**Searching crystals of three elements for a chosen effective electron mass**

Which of 11 crystals of three elements has an effective electron mass of 0.461 mₑ, within 0.010 mₑ? We calculate the effective electron mass with PBEsol in VASP, one candidate at a time. For each candidate we already have the band gap from previous calculations:

```
candidate         band gap (eV)
Mg5TeS4 (I-4m2)           1.586
Y3NbO7 (Cmcm)             2.872
K2Si2O5 (I4_1/a)          4.479
CsKS2 (P-62m)             1.543
KHgTe (C2/m)              0.409
CsRbO2 (Imm2)             1.752
Li3BiO4 (I-42m)           1.393
Lu2ZnO4 (I4/mmm)          0.425
BaSr3O4 (Pm-3m)           2.313
ZrHf3S8 (Pmm2)            0.575
Ge2As2O (Cmc2_1)          0.462
```

Earlier results for crystals of three elements show that those with a larger band gap mostly have a larger effective electron mass. We use this to guide the choice of the next candidate. For Ge2As2O, the first candidate, the calculated effective electron mass is 0.269 mₑ. Too low. The next choice is CsKS2, with a larger band gap of 1.543 eV, and it yields 0.534 mₑ. The linear estimate from the last two results is a band gap of about 1.245 eV. The closest remaining candidate is Li3BiO4, with 1.393 eV, and it yields 0.462 mₑ. This result meets the tolerance, so this crystal is the one we wanted.